# Screening crystals that contain scandium by effective electron mass

Among 16 crystals that contain scandium, which has an effective electron mass of 0.86 mₑ? We accept a deviation of 0.03 mₑ. The effective electron mass comes from WC calculations in GPAW, one candidate at a time. All crystal structures had been relaxed with PBEsol before these calculations.

The table below shows the band gap of each candidate, as found in earlier calculations.

```
candidate    structure  band gap (eV)
ScGaIn2O6           R3          2.374
ScAl3O6             R3          5.120
Y2ScAlO6           R-3          4.383
ScAlGaIn3N6         Cm          0.928
ScAlIn2O6           R3          2.514
Sc2GaIn3N6          Cm          1.087
ScInO3            C2/m          2.881
ScInO3        P6_3/mmc          2.329
ScGaN2            P3m1          2.177
ScGaO3        P6_3/mmc          2.067
ScAlGa2O6          R-3          3.758
ScInCu2O4         C2/m          1.153
ScInO3             R3c          2.827
Sc2TaNbO8         Immm          2.242
ScGaCu2O4         C2/m          1.325
ScZnAlSnN4          Pm          0.784
```

In crystals that contain scandium, a larger band gap tends to come with a larger effective electron mass. Earlier results show this, and it steers the next pick.

We start with ScInCu2O4, which gives 0.51 mₑ. The value is too low. Next comes ScGaO3, whose band gap is larger, at 2.067 eV. It gives 0.27 mₑ. The rule of thumb failed for ScGaO3. Its result is further from the target, so band gap is not the whole story. The search continues. Since the value is too low, the next candidate has a larger band gap. That is ScInO3 (C2/m), with 2.881 eV. Its result is 0.41 mₑ. The result falls short of the target, so a larger band gap is needed. ScAlGa2O6 has 3.758 eV and gives 0.39 mₑ. With ScAlGa2O6, the value moved away from the target. So the band gap does not settle the result by itself. We keep searching. Since the value is too low, the next candidate has a larger band gap. That is ScAl3O6, with 5.120 eV. Its result is 2.41 mₑ. A linear estimate from the last two points gives a band gap of about 4.075 eV. Of those left, Y2ScAlO6 comes nearest, with 4.383 eV. It gives 0.85 mₑ. The target was 0.86 mₑ, and this crystal meets it. We stop after six runs.